The biaxial strain in the (110) plane at which GaCuSe2 (I-42d) reaches a set in-plane stress

This section looks for the biaxial strain in the (110) plane that gives GaCuSe2 (I-42d) an in-plane stress of -1.459 GPa, within 0.100 GPa. All runs use SevenNet-0 in SevenNet 0.13.0. Calculations are available only at -1.6, -0.8, +0.8 and +1.6 %.

Run 1 is at +0.8 % and gives 0.717 GPa.
A result that is too high calls for a change of setting. The change is chosen because more stretching needs more tensile stress. -0.8 % is taken next. It yields -0.720 GPa.
A linear estimate from the last two runs puts the target near -1.62 %. The closest setting that can be used is -1.6 %. The run there gives -1.433 GPa.
This meets the target. At -1.6 % the value is -1.433 GPa. The search took three runs.

All runs are collected in the following table. They appear in the order in which they were carried out.

```
strain (%)  in-plane stress (GPa)
0.8                         0.717
-0.8                       -0.720
-1.6                       -1.433
```